Choosing the thickness of a film with (11-20) faces that gives BP (wurtzite) its target minimum direct gap

Task: determine the thickness of a film with (11-20) faces for which the minimum direct gap of BP (wurtzite) equals 1.80 eV to within 0.05 eV, using RPBE calculations in PySCF 2.15.1. The crystal structures had previously been relaxed with LDA. The runs are restricted to 4.7, 6.3, 7.9 and 9.5 Å, and no other settings are available.

At 4.7 Å the result is 0.74 eV. Since the first run was already at an end of the range and came out too low, all remaining settings lie on one side. 7.9 Å is next and gives 1.67 eV. The step was in the correct direction yet fell short, so we move further, to 9.5 Å, and obtain 1.83 eV. This falls within the tolerance, which ends the search.

The runs described above are collected in the following table, in the order they were performed.

| thickness (Å) | minimum direct gap (eV) |
|---|---|
| 4.7 | 0.74 |
| 7.9 | 1.67 |
| 9.5 | 1.83 |